**Selection of a crystal by minimum direct gap from crystals that contain zinc**

We sought, among 8 crystals that contain zinc, a crystal with a minimum direct gap of 2.266 eV to within 0.040 eV. Candidates were calculated one after another with HSE06@PBE using GPAW. All structures used here were relaxed beforehand with PBEsol.

The known values of the mean atomic mass for the candidates are given in the following table.

\begin{tabular}{lr}
\hline
candidate & mean atomic mass (u) \\
\hline
ZnCd2HgS4 (P3m1) & 77.38 \\
ZnIn2Te4 (I-4) & 115.06 \\
MgZn5Te6 (Pmm2) & 93.07 \\
Zn3HgSe4 (Cm) & 89.08 \\
Mg2ZnTe3 (I-4m2) & 82.80 \\
Mg4ZnO5 (Immm) & 24.26 \\
MgZn2CdSe4 (Cm) & 72.92 \\
Mg2ZnCdSe4 (Pm) & 67.79 \\
\hline
\end{tabular}

Earlier results for crystals that contain zinc show that those with a higher mean atomic mass mostly have a smaller minimum direct gap. This trend was used to guide the choice among the candidates.

The calculation for Mg2ZnCdSe4, taken first, gives 2.356 eV. Since the result is too high, MgZn2CdSe4, whose mean atomic mass is higher at 72.92 u, was calculated next, giving 2.235 eV. As this value matches the target within the tolerance, the search ends with this crystal, after two runs in total.